**Which of the crystals that contain magnesium has the required maximum zone-centre phonon frequency without LO shift**

Our task is to find, among 9 crystals that contain magnesium, a crystal whose maximum zone-centre phonon frequency without LO shift equals 401.2 cm⁻¹ within 6.0 cm⁻¹. Calculations with HSE06 in VASP 6.6.1 are carried out for one candidate at a time. The table below gives the mean atomic mass of every candidate, which is known beforehand.

| candidate | structure | mean atomic mass (u) |
|---|---|---|
| MgSe | rock salt | 52 |
| Mg4TeSe3 | Pm-3m | 58 |
| MgO | rock salt | 20 |
| MgAuSb | half-Heusler | 114 |
| MgInSb | half-Heusler | 87 |
| MgZrInIr | F-43m | 106 |
| RbMg4As2P | P4/mmm | 45 |
| KMg4As2P | P4/mmm | 40 |
| NaMg4As2P | P4/mmm | 38 |

Among crystals that contain magnesium, a higher mean atomic mass has mostly gone together with a lower maximum zone-centre phonon frequency without LO shift in earlier results. We use this tendency to choose among the candidates.

1. The first candidate is NaMg4As2P. Its maximum zone-centre phonon frequency without LO shift comes out as 331.6 cm⁻¹.
2. Too low a value calls for a lower mean atomic mass. The next candidate is MgO, at 20 u, and it yields 399.6 cm⁻¹.

This meets the requirement, and the search is complete after two runs.